A crystal with a Debye temperature of 621 K, within 10 K, is sought among 12 crystals that contain tellurium. One candidate at a time is calculated with MACE-MPA-0 in MACE 0.3.16.

The candidates and their known mean atomic masses are listed below.

| candidate | structure | mean atomic mass (u) |
|---|---|---|
| Rb2Pd3Te4 | Fddd | 111.18 |
| Na6Te5O | P31m | 65.99 |
| Hg6TeSe2S3 | P3m1 | 132.11 |
| Mg6TeSeO12 | R-3 | 27.22 |
| SrMgTe2 | R-3m | 91.78 |
| Sc2TeO6 | R-3 | 34.83 |
| Rh3Pb2Te2 | R-3m | 139.76 |
| SrCa2Te3 | C2/m | 91.76 |
| ZrHf3Te2S2O4 | P1 | 84.17 |
| Sb4Te3Se3 | C2/m | 110.68 |
| LaBiTeO2 | I4mm | 101.50 |
| Hg4Te2SeS | Pmm2 | 146.07 |

Among crystals that contain tellurium, a higher mean atomic mass mostly goes with a lower Debye temperature. This is known from earlier results. We use it to choose the next candidate.

For Na6Te5O, the first candidate, the Debye temperature is 135 K. Since the value is too low, Mg6TeSeO12 is taken next for its lower mean atomic mass of 27.22 u. The result is 619 K. The result agrees with the target of 621 K within the tolerance. This crystal is the one looked for.